The biaxial strain in the (0001) plane is sought at which AlBN2 (P3m1) has a static permittivity of 11.05 (tolerance 0.05). Runs are done with PBEsol in VASP. Runs can only be made at the following settings: -0.75, 0, +0.75 and +1.5 %.

The first run, at 0 %, gives 10.33. Too low. With one point the trend is unknown, so +0.75 % is tried next, giving 10.65. The last two runs, joined by a straight line, point to roughly +1.69 %. Run at +1.5 %: 11.04. The search ends here, since the result is close enough to the target. Total: three runs.